We look for the share of Sr replaced by Ba at which Sr2BrN (R-3m) has an entropy at 298 K of 37.7 J/(K·mol of atoms). A deviation of up to 0.4 J/(K·mol of atoms) is accepted. The calculations use PET-OMAD-S in UPET. Runs can be carried out at 0, 25, 75 and 100 % and at no other settings.

A first calculation at 75 % yields 42.0 J/(K·mol of atoms). This value is too high. One run does not show which way to go. A second run is therefore made at 25 %. It gives 37.9 J/(K·mol of atoms). This value is close enough to 37.7 J/(K·mol of atoms). The search ends after two runs.